Crystals of space group R-3: screening for a given density

I looked for a crystal among 12 crystals of space group R-3 with a density of 6.50 g/cm³, give or take 0.10 g/cm³. Each candidate was calculated in turn with PBE in VASP 6.6.1. I had the mean atomic mass for every candidate beforehand. Here it is:

| candidate | mean atomic mass (u) |
|---|---|
| NiSnO3 | 45 |
| Li8ZrO6 | 16 |
| La2TiSnO6 | 54 |
| GePbB2O6 | 40 |
| ScNbS3 | 47 |
| MgTiO3 | 24 |
| MgZrO3 | 33 |
| MgHfO3 | 50 |
| Ba2TaPS6 | 68 |
| Lu4Ti3O12 | 54 |
| La4Si3O12 | 44 |
| La2YAlO6 | 49 |

Among crystals of space group R-3, a higher mean atomic mass has mostly gone with a higher density in earlier results, so I let that guide which candidate to try.

For MgZrO3, the first one I calculated, the density is 4.58 g/cm³. Since the result is below the target, I picked MgHfO3, with a higher mean atomic mass of 50 u. Its result is 7.13 g/cm³. Too high. I moved to NiSnO3, whose mean atomic mass is lower at 45 u, and got 6.51 g/cm³. This is the crystal I was looking for, so the search ends here.